My aim was a crystal with a minimum optical phonon frequency of 58.5 cm⁻¹, within 4.0 cm⁻¹, chosen from 10 crystals of space group P3m1. I calculated each candidate's minimum optical phonon frequency in turn with r2SCAN in GPAW 26.7.0.

I started from earlier calculations, which provide the mean nearest-neighbour distance of every candidate, as listed below.

```
candidate  mean nearest-neighbour distance (Å)
Al3SbAs2                                 2.493
MgZnPI                                   2.449
SrGaGeH                                  2.128
SrGaSnH                                  2.190
BaGaGeH                                  2.163
SrGaSiH                                  2.119
MgSiAs2                                  2.378
WSiC2                                    1.935
CdHgTeSe                                 2.723
ZnCdHgSe3                                2.556
```

Among crystals of space group P3m1, earlier results suggest that a larger mean nearest-neighbour distance mostly goes with a lower minimum optical phonon frequency. That gave me a way to choose.

1. First up is SrGaSiH, with a minimum optical phonon frequency of 126.5 cm⁻¹.
2. The value is too high, so the next candidate has a larger mean nearest-neighbour distance: Al3SbAs2, at 2.493 Å, giving 40.1 cm⁻¹.
3. A straight line through the last two results puts the target at a mean nearest-neighbour distance of about 2.413 Å. Of the remaining candidates, MgSiAs2 comes nearest (2.378 Å), and it gives 56.4 cm⁻¹.

This is the crystal I was looking for, and the search ends after three runs.